The question here is at which strain along [0001] under uniaxial stress the density of VInC2 (P3m1) reaches 5.645 g/cm³, within 0.006 g/cm³. We answer it with PBE calculations in VASP. Runs can be done at -2, -1, 0, +1 and +2 %, but not at any setting in between or beyond.

The first run, at 0 %, gives 5.611 g/cm³. The value we have is too low, and we know that stretching a crystal usually lowers its density. That points us to -1 %. This run gives 5.642 g/cm³. That meets the target of 5.645 g/cm³. The search is complete after two runs.